Finding the strain along [0001] under uniaxial stress that gives SiPbS3 (R3c) a chosen uniaxial stress

This search looks for the strain along [0001] under uniaxial stress that gives SiPbS3 (R3c) a uniaxial stress of -0.11 GPa, to within 0.02 GPa. Each run is a PBEsol calculation in GPAW. Calculations are available only at -2, -1, +1 and +2 %.

The search starts at +1 %. This gives 0.12 GPa. So far the value was too high. The search moved to -1 % because more stretching needs more tensile stress. This run gave -0.12 GPa. The value is within the tolerance of the target, so the search stopped.